The task is to find, among 13 crystals that contain oxygen, a crystal whose volume per atom is 13.4 Å³ to within 0.3 Å³. The volume per atom is computed with PBE+U in VASP, one crystal after another.

Below is the mean atomic mass of each candidate, known before the search starts.

```
candidate           mean atomic mass (u)
BaNiBiO4 (Pnma)                    67.00
Na6VO5 (Cmcm)                      22.41
Sr3CrReO7 (I4mm)                   51.09
NaV3Mn4O12 (Im-3)                  29.38
Ga2Fe2SiO8 (C2/m)                  31.32
CaTb2FeO5 (I4/mcm)                 54.86
CrCdNiO4 (Cmcm)                    41.01
Na3Ca2VO6 (Fddd)                   24.67
Rb2Fe2O3 (Pnma)                    47.23
Li2Fe4OF8 (Cc)                     27.02
FeB2O4 (C2/c)                      20.21
VBiO2F2 (C2/c)                     54.99
YV2BiO8 (I-4m2)                    43.98
```

For crystals that contain oxygen, earlier results suggest a simple rule: a higher mean atomic mass usually means a larger volume per atom. We let this rule steer the search.

The first candidate is VBiO2F2, and its volume per atom comes out as 14.6 Å³.

The value exceeds the target, so Sr3CrReO7, with a lower mean atomic mass of 51.09 u, comes next and gives 13.5 Å³.

This crystal matches the target of 13.4 Å³, and the search ends after two runs.